### Search among crystals that contain gallium for a target estimated Vickers hardness

The aim is to find, among 12 crystals that contain gallium, one with an estimated Vickers hardness of 3.3 GPa, within 0.1 GPa. Candidates are calculated one at a time with MACE-MPA-0 in MACE.

Earlier calculations give the formation energy for each candidate, as listed below.

| candidate | structure | formation energy (eV/atom) |
|---|---|---|
| GaIn3Sb4 | Pmm2 | -0.13 |
| AlGa4As5 | Cm | -0.38 |
| AlGaInSb3 | Pmn2_1 | -0.14 |
| Al2GaBAs4 | Pmm2 | -0.20 |
| AlGa4Sb3As2 | Imm2 | -0.23 |
| Ga4InSb4P | I-4 | -0.18 |
| Ga4Sb3As | P-43m | -0.19 |
| GaInSbAs | Pmm2 | -0.19 |
| AlGa2P3 | I-4m2 | -0.50 |
| Ga2SbP | P-4m2 | -0.25 |
| Ga2In4Sb2AsP3 | Cm | -0.20 |
| Al4GaP5 | Imm2 | -0.59 |

For crystals that contain gallium, earlier results indicate that the estimated Vickers hardness is mostly lower where the formation energy is higher, which informs the choice of candidate. First, AlGa4Sb3As2 is calculated, giving 4.1 GPa. Since the result is too high, AlGaInSb3 is chosen for its higher formation energy (-0.14 eV/atom). It gives 3.3 GPa. This is within the tolerance of the target, so this crystal is the one sought.